Which of 11 films that contain hafnium has a density of states near the Fermi level of 0.271 states/eV per atom, within 0.040 states/eV per atom? To find out, we calculate the density of states near the Fermi level with PBEsol in the unnamed code, one candidate at a time.

From previous calculations, the candidates have these values of mean nearest-neighbour distance:

```
candidate	crystal structure	film	mean nearest-neighbour distance (Å)
HfTa5Nb(100)	–	10 Å, Hf at the surface	2.783
Sc2Hf4Ta9(001)	–	9 Å, Sc at the surface	2.740
HfTiNbN3(11-20)	P3m1	7.7 Å	2.057
Hf2Ti2C3N(11-20)	R-3m	7.9 Å	2.118
Zr2Hf4Ta9(001)	–	9 Å, Zr at the surface	2.742
Hf4Ti2Ta9(001)	–	9 Å, Ti at the surface	2.701
Hf2Ta3(001)	C2/m	8.7 Å	2.737
HfN(10-10)	NiAs type	10.8 Å	2.211
Hf2NbVN4(010)	Cm	7.8 Å	2.053
HfCu2P2(0001)	P-3m1	6.1 Å	2.287
Hf2TiN3(100)	P2_1/m	16.2 Å	2.125
```

Previous results give us a rule of thumb for films that contain hafnium. When their mean nearest-neighbour distance is larger, their density of states near the Fermi level is mostly higher too, and this guides the choice. Hf2Ta3(001) goes first, and its density of states near the Fermi level comes out at 1.191 states/eV per atom. The result is above the target, so we turn to a crystal with a smaller mean nearest-neighbour distance, namely Hf2Ti2C3N(11-20) (2.118 Å), which gives 0.303 states/eV per atom. That matches the target of 0.271 states/eV per atom, so this crystal is the one the search was after.